# Finding the biaxial strain in the (001) plane that gives Ga3InAs2N2 (Pm) the wanted volume per atom

At which biaxial strain in the (001) plane does the volume per atom of Ga3InAs2N2 (Pm) reach 18.008 Å³, within 0.020 Å³? We answer this with calculations using PET-MAD-S 1.6 in UPET. The available settings are 0, +0.75, +1.5 and +2.25 %, and runs can only be done at these values.

We start at +1.5 % and get 17.826 Å³. So far the value is too low. Here some physics helps: stretching a crystal usually gives it more volume. Following that, we try +2.25 % and get 17.994 Å³. This falls within the tolerance, so the search is finished.